The question is at which biaxial strain in the (0001) plane the minimum direct gap of Si3N4 (P31c) reaches 5.0 eV, within 0.1 eV. Calculations with PBE in VASP 6.6.1 answer it. Runs are possible only at the following settings: -3, -1.5, 0, +1.5 and +3 %.

A first run at 0 % gives 4.7 eV. This value is too low. One run does not show which way to go. A second run is therefore made at -1.5 %. It gives 5.0 eV. This matches the target of 5.0 eV closely enough. The search ends.